Search over biaxial strain in the (001) plane for a given in-plane stress in Al3In5AsP7 (Cm)

At which biaxial strain in the (001) plane does the in-plane stress of Al3In5AsP7 (Cm) reach 1.12 GPa, within 0.20 GPa? This is answered with GFN1-xTB calculations in tblite 0.8.0. Calculations can be carried out only at the following settings: -3, -1.5, +1.5 and +3 %.

Starting at +3 %, the result is 2.04 GPa.
Physically, more stretching needs more tensile stress. The value so far being too high, the next run uses −1.5 % and produces −1.21 GPa.
Drawing a straight line through the last two results points to about +1.7 %. At +1.5 %, the nearest setting available, the result is 1.09 GPa.
This meets the target of 1.12 GPa within the tolerance, and no further runs are needed after three runs.